The aim is to find, among 14 crystals of three elements, a crystal with a Debye temperature of 220 K, allowing 20 K. Calculations with PBEsol in VASP are done for one candidate after another. As a starting point, the following table gives the volume per atom of each candidate, taken from earlier calculations.

<table>
<tr><th>candidate</th><th>volume per atom (Å³)</th></tr>
<tr><td>Ti4FeRe3 (Im-3m)</td><td>14.19</td></tr>
<tr><td>Cd2GeO4 (I-42d)</td><td>14.38</td></tr>
<tr><td>Be2CdN2 (P-3m1)</td><td>8.86</td></tr>
<tr><td>YCdPt (I4mm)</td><td>20.41</td></tr>
<tr><td>Zn6TeS5 (P31m)</td><td>20.52</td></tr>
<tr><td>Rb3KH4 (Pm-3m)</td><td>25.11</td></tr>
<tr><td>NbCrC (P3m1)</td><td>11.67</td></tr>
<tr><td>LiFeN (P6_3mc)</td><td>10.46</td></tr>
<tr><td>TaSbO4 (Pc)</td><td>13.13</td></tr>
<tr><td>NaAg3Cl4 (Pm-3m)</td><td>20.43</td></tr>
<tr><td>ZrTaN2 (P-6m2)</td><td>11.05</td></tr>
<tr><td>NaLi5As2 (P3m1)</td><td>17.25</td></tr>
<tr><td>Al2PN (Pmn2_1)</td><td>14.57</td></tr>
<tr><td>KInSe2 (I4/mcm)</td><td>27.76</td></tr>
</table>

Among crystals of three elements, a larger volume per atom has mostly gone together with a lower Debye temperature in earlier results, and the search makes use of this.

The search starts with Ti4FeRe3, whose Debye temperature is found to be 399 K.

As the value is too high, the next candidate should have a larger volume per atom. For Zn6TeS5, with 20.52 Å³, the calculation gives 318 K.

Being above the target, this result leads us to Rb3KH4, which has a larger volume per atom of 25.11 Å³. The calculation returns 220 K.

This crystal is therefore the one being looked for, and the search stops.